At what biaxial strain in the (110) plane does the mean nearest-neighbour distance of Be5Pd (F-43m) equal 2.2366 Å to within 0.0004 Å? This is determined by PET-OMat-S calculations in UPET 0.3.1. Calculations are available only at the following settings: -1, -0.5, 0, +0.5 and +1 %.

The search begins at 0 %, where the value obtained is 2.2353 Å. The setting +1 % is chosen next, since the value so far is too low and stretching a crystal usually moves its atoms apart. The calculation at +1 % gives 2.2374 Å. A straight line through the two most recent runs puts the target at roughly +0.62 %. The next run uses +0.5 %, the closest possible setting, and yields 2.2363 Å. The result lies within the tolerance, so the search ends here.